### Identification of a crystal with a target bulk modulus among crystals of space group C2/m

A crystal with a bulk modulus of 201 GPa, within 7 GPa, was searched for among 17 crystals of space group C2/m. To this end, the bulk modulus was computed with LAMMPS 22 Jul 2025, using rigid-ion Morse, for one candidate at a time. Earlier calculations provide the mean nearest-neighbour distance for every candidate. These values are given below.

| candidate | mean nearest-neighbour distance (Å) |
|---|---|
| Ba2Sn3O8 | 2.130 |
| Mg3Zn2O5 | 2.096 |
| Sr2ZrSnO6 | 2.159 |
| Ba4ZrSnO8 | 2.247 |
| BaCa3O4 | 2.404 |
| SiSn3O8 | 1.920 |
| ZrSi2GeO8 | 1.818 |
| Ti2SiGeO8 | 1.865 |
| Mg2Zn2SiSnO8 | 1.914 |
| Mg2SiGeO6 | 1.895 |
| ZrTiZn2O6 | 1.940 |
| Al4SnO8 | 1.791 |
| Si2GeSnO8 | 1.827 |
| Al4SiO8 | 1.726 |
| TiZn2SnO6 | 1.937 |
| Sc2Si2O7 | 1.695 |
| Mg3MnO4 | 2.125 |

Candidates were selected with the help of earlier results for crystals of space group C2/m, which show that a larger mean nearest-neighbour distance mostly coincides with a lower bulk modulus.

A value of 176 GPa was obtained for the first candidate, Mg3Zn2O5.

As the value was too low, ZrTiZn2O6 was taken next because of its smaller mean nearest-neighbour distance of 1.940 Å. A value of 160 GPa was obtained.

The result for ZrTiZn2O6 moved away from the target, contrary to the rule of thumb, which indicates that the mean nearest-neighbour distance is not the only factor. The search was nevertheless continued. A crystal with a smaller mean nearest-neighbour distance was required, since the result was too low. For ZrSi2GeO8, with 1.818 Å, the calculation yielded 292 GPa.

According to a linear estimate, the target corresponded to a mean nearest-neighbour distance of about 1.902 Å. The next candidate was Mg2SiGeO6 (1.895 Å), which gave 203 GPa.

Since this result lies within the tolerance, the search was concluded with this crystal.